The strain normal to the plane of Sr2TiNbO6 (P4/mmm) should come to 1.7 %, within 0.2 %. I searched for the biaxial strain in the (001) plane that does this, using r2SCAN in the unnamed code. Keep in mind that the settings are limited to -3, -1.5, +1.5 and +3 %.

The starting point was +1.5 %, which gave -0.8 %. We are too low at this point. It is known that a crystal that is stretched in a plane usually gets thinner across it. That points to -1.5 %, which gives 0.8 %. A linear estimate from the last two runs puts the target near -3.2 %. I used -3 %, the closest setting available. The result was 1.8 %. This lies within the tolerance of the target. The search took three runs.